Locating a wanted effective electron mass among crystals that contain niobium

The search covers 14 crystals that contain niobium and seeks an effective electron mass of 0.47 mₑ, within 0.08 mₑ, using r2SCAN+D3(BJ) in the unnamed plane-wave code for one candidate after another. For each candidate, the band gap is already known from earlier calculations:

```
candidate             band gap (eV)
Nb2SeS3Br4 (Cm)                1.43
Ba2SrCaNb2O9 (P-3m1)           3.45
NbInS4 (I-4)                   1.26
Na2TaNbO6 (R3)                 4.80
NbBiC2 (P6_3mc)                0.56
Ta3NbO10 (Pm)                  2.58
KNbO3 (R3m)                    2.66
NbReMoS6 (Cm)                  0.57
Li4TaNb2BiO12 (R3)             2.52
AgNbO3 (Fd-3m)                 1.32
SrCa3Nb2O9 (P-3m1)             3.51
Na2Li2TaNb3O12 (R3)            3.73
NbBr3O (C2/m)                  1.61
ScNbS4 (I-4)                   2.01
```

In earlier results for crystals that contain niobium, the effective electron mass is mostly larger when the band gap is larger. The candidates are chosen with this in mind. Starting with ScNbS4, the search obtains 1.47 mₑ. Since the value lies above the target, the search picks NbBiC2, whose band gap of 0.56 eV is smaller. It gives 0.41 mₑ. NbBiC2 meets the target with 0.41 mₑ, after two runs.